For MgO2 (Pa-3), the strain along [001] under uniaxial stress giving a volume per atom of 9.337 Å³ (within 0.020 Å³) is determined by r2SCAN calculations in the unnamed code. Runs can be made at -3, -1.5, 0, +1.5 and +3 % and at no other settings.

We start at 0 % and obtain 9.414 Å³. As the value is too high and stretching a crystal usually gives it more volume, the next run uses −3 %. The result is 9.267 Å³. By linear estimate from the last two runs, the target lies at about −1.6 %. The run at −1.5 %, the nearest setting available, gives 9.339 Å³. With the target of 9.337 Å³ met within tolerance, no further run is needed. The search took three runs.